Calculations with optB86b-vdW in VASP 6.6.1 were used to find, among 9 sheets that contain oxygen, one whose ionisation energy is 4.659 eV, within 0.080 eV. One candidate was calculated at a time. The crystal structures had been relaxed with PBE+D3(BJ) before these calculations were made. For each candidate the band gap was known beforehand from earlier calculations, as shown in the following table.

| candidate | form | band gap (eV) |
|---|---|---|
| Tl2O | 4 layers | 0.823 |
| Bi2S2O | 2 layers | 0.647 |
| LaIO | single layer | 3.399 |
| ZnWO4 | single layer | 3.545 |
| SnO | 3 layers | 0.529 |
| AgNO2 | single layer | 1.325 |
| SnPbO2 | 4 layers | 0.847 |
| CaH2O2 | 4 layers | 3.392 |
| MgH2O2 | 2 layers | 3.011 |

Among sheets that contain oxygen, earlier results indicate that the ionisation energy is mostly higher where the band gap is larger. This served as a guide in the search.

The first candidate taken was CaH2O2, and its ionisation energy came out as 4.920 eV. Too high a result was obtained, and the next candidate, MgH2O2, was picked for its smaller band gap of 3.011 eV. Its result is 4.609 eV. This crystal is therefore the one that was looked for, and the search was ended there.